The task: find the biaxial strain in the (001) plane that gives LaYAl2O6 (I-42m) a minimum direct gap of 3.251 eV, within 0.020 eV. We calculate with PBE in SIESTA. Before these calculations we relax all structures with PBEsol. Our data set gives results at -3.6, -2.4, -1.2 and 0 % only.

At 0 % the calculation gives 3.686 eV. The first run used a setting at one end of the range and gave a value that is too high. Only settings on one side remain. The next run therefore uses -1.2 %, which gives 3.565 eV. The linear estimate from the last two runs is about -4.3 %. The nearest setting we can use is -3.6 %. The result is 3.250 eV. We are within the tolerance now, and the search stops after three runs.

The table lists every run above in the order it was made.

\begin{tabular}{lr}
\hline
strain (\%) & minimum direct gap (eV) \\
\hline
0 & 3.686 \\
-1.2 & 3.565 \\
-3.6 & 3.250 \\
\hline
\end{tabular}